For In5AsP2N2 (I-4m2), the biaxial strain in the (001) plane giving a strain normal to the plane of 2.087 % within 0.300 % is searched for, using PBEsol as implemented in VASP. The settings considered here are restricted to -2, -1, +1 and +2 %.

The search is begun at +1 %, where -1.291 % is found. It is known that a crystal that is stretched in a plane usually gets thinner across it. With the current value too low, the calculation was therefore repeated at -2 %, which yielded 2.623 %.

The results at -2 % and +1 % enclose the target. A run at -1 %, between the two, gives 1.267 %. The target of 2.087 % lies between the results for the neighbouring settings -2 % and -1 %, but neither result falls within the tolerance. The closest is -2 %, with 2.623 %. Linear interpolation between the two results places the target at about -1.6 %.